For TaS2 (single layer), I want the share of S replaced by Te that puts the work function at 4.60 eV, within 0.04 eV. The runs use PBE in CP2K. I used structures that had been relaxed beforehand with PBEsol. My calculations cover 0, 33.3, 66.7 and 100 % and nothing else.

At 66.7 %, the first result is 4.31 eV.

This is below the target, and one run does not show which way to move. A second run at 100 % gives 4.26 eV.

I turn to the other side with 33.3 %, as the last step went the wrong way. This gives 4.59 eV.

That is close enough to the target of 4.60 eV, and the search ends here.